To locate the pressure that brings the volume per atom of Si2GeC (Cm) to 14.3 Å³ (tolerance 0.1 Å³), we carried out a series of PBE+D3 calculations with CP2K 2026.2. Calculations are available only at the following settings: 0, 4, 8 and 16 GPa.

The first run, at 0 GPa, gives 15.2 Å³.

It is known that pressure lowers the volume per atom. As the value so far was too high, the search moved to 8 GPa, where the result was 14.3 Å³. The tolerance is thus satisfied, and the search terminates after two runs.